**Tuning the density of CdPSe3 (R-3) by biaxial strain in the (0001) plane**

Calculations with rev-vdW-DF2 in Quantum ESPRESSO were used to locate the biaxial strain in the (0001) plane at which the density of CdPSe3 (R-3) came to 5.003 g/cm³, within 0.010 g/cm³. Only the settings -2, -1, 0, +1 and +2 % were available for the calculations.

At 0 %, the initial run resulted in 5.061 g/cm³.

It is known that stretching a crystal usually lowers its density. As the current value was too high, +1 % was tried next and yielded 4.999 g/cm³.

The result was accordingly accepted as matching the target of 5.003 g/cm³, and the search was stopped.

From interpolation between the runs, the exact target of 5.003 g/cm³ was estimated at about +0.94 %.